# The biaxial strain in its plane at which TaWMoS6 (single layer) reaches a target density of states near the Fermi level

The aim is to find the biaxial strain in its plane at which the density of states near the Fermi level of TaWMoS6 (single layer) reaches 0.247 states/eV per atom, to within 0.004 states/eV per atom. The density of states near the Fermi level is calculated with r2SCAN in the unnamed code. Calculations are available only at the following settings: -1.2, 0, +1.2 and +2.4 %.

A first calculation at −1.2 % gives 0.317 states/eV per atom. The first run was made at a setting at one end of the range, and its value was too high, so only settings on one side remain. The next run therefore uses 0 %, which gives 0.274 states/eV per atom. On a straight line through the two latest runs, the target falls at about +0.8 %. At +1.2 %, the nearest setting, the value is 0.246 states/eV per atom. This is within the tolerance, and the search ends after three runs.

The complete record of these runs follows, arranged in the order in which they were performed.

\begin{tabular}{lr}
\hline
strain (\%) & DOS within 0.2 eV of the Fermi level (states/eV per atom) \\
\hline
-1.2 & 0.317 \\
0 & 0.274 \\
1.2 & 0.246 \\
\hline
\end{tabular}